Which strain along [11-20] under uniaxial stress gives Al2InCuO4 (P-6m2) the maximum zone-centre phonon frequency without LO shift we want?

The goal is to find the strain along [11-20] under uniaxial stress that brings the maximum zone-centre phonon frequency without LO shift of Al2InCuO4 (P-6m2) to 783 cm⁻¹, with a tolerance of 1 cm⁻¹. Each run is a PET-MAD-S 1.6 calculation in UPET. In this exercise, calculations are limited to -2.25, -1.5, -0.75 and 0 %.

Starting at 0 %, we obtain 774 cm⁻¹. With −0.75 %, the next run gives 776 cm⁻¹. This is the only direction left, because the first run used the last setting at one end of the range and its value was too low.

The result moved the right way without reaching the target. A run further on, at −2.25 %, gives 783 cm⁻¹. That is close enough to the target of 783 cm⁻¹, and we stop after three runs.

Here are all of these runs together, in the order we carried them out.

```
strain (%)  max. phonon at Γ, no LO shift (cm⁻¹)
0                                            774
−0.75                                        776
−2.25                                        783
```